This entry determines, by calculations with PET-OMAD-S+D3(BJ) in UPET 0.3.1, the biaxial strain in the (001) plane that brings the in-plane stress of AlN (zinc blende) to -4.50 GPa within 0.40 GPa. Results can be obtained at -1.6, -0.8, +0.8 and +1.6 % and at no other setting.

Starting at +0.8 %, one obtains 2.14 GPa. It is known that more stretching needs more tensile stress. With the current value too high, the appropriate next setting is therefore -0.8 %, giving -2.25 GPa. A linear estimate from the last two results places the target near -1.62 %. The closest setting that can be used is -1.6 %, which yields -4.66 GPa. This falls within the tolerance of the target, so the search ends.

The following table gives every run, in the sequence in which it was performed.

\begin{tabular}{lr}
\hline
strain (\%) & in-plane stress (GPa) \\
\hline
0.8 & 2.14 \\
-0.8 & -2.25 \\
-1.6 & -4.66 \\
\hline
\end{tabular}